Our aim was to locate the strain along [010] under uniaxial stress at which GeS (Pnma) has a transverse strain of 0.501 %, allowing a deviation of 0.100 %, and we did this through a series of rev-vdW-DF2 calculations in VASP 6.6.1. The calculations could only be carried out at -2, -1, +1 and +2 %, so the answer has to be read from these settings.

The search opened with a run at +2 %, which gave -0.881 %. The value obtained so far was too low, and since a crystal that is stretched in one direction usually shrinks across it, the search moved to -1 %, which gave 0.504 %.

The result matches the target of 0.501 % within the tolerance, and with two runs made the search was finished. An interpolation between the runs puts the setting for exactly 0.501 % at roughly -0.99 %.